## Selecting among gold-doped crystals that contain copper by change in volume per atom

Among 10 gold-doped crystals that contain copper, one is sought whose change in volume per atom is 1.85 %, within 0.07 %. Each candidate is calculated in turn, using PET-OMat-S in UPET.

Earlier calculations give the distance to the site's neighbours for every candidate. They are listed below.

| candidate | crystal structure | defect | mean distance to neighbours (Å) |
|---|---|---|---|
| Al3CoCu | P3m1 | Au-doped, cell of 30 atoms | 2.674 |
| Zr2Cu | I4/mmm | Au-doped, cell of 27 atoms | 3.027 |
| NiCuSi | half-Heusler | Au-doped, cell of 24 atoms | 2.457 |
| CuPt7 | Fm-3m | Au-doped, cell of 32 atoms | 2.803 |
| NiCu6Pt | P4/mmm | Au-doped, cell of 32 atoms | 2.643 |
| Al2CuAg | P4mm | Au-doped, cell of 32 atoms | 2.828 |
| Al3Cu2 | P-3m1 | Au-doped, cell of 30 atoms | 2.721 |
| Al2CuPt | P4mm | Au-doped, cell of 32 atoms | 2.771 |
| Cu | fcc | Au-doped, cell of 27 atoms | 2.620 |
| CuSbS2 | Pnma | Au-doped, cell of 32 atoms | 2.495 |

Among gold-doped crystals that contain copper, the distance to the site's neighbours and the change in volume per atom mostly move in opposite directions. So a larger distance to the site's neighbours points to a smaller change in volume per atom. This guides the next choice.

1. Au-doped Cu is the first candidate. Its change in volume per atom is 2.23 %.
2. The result is too high. The next candidate is Au-doped Al3Cu2, with a larger distance to the site's neighbours of 2.721 Å. It gives 1.88 %.

This crystal is the one sought. The search took two runs.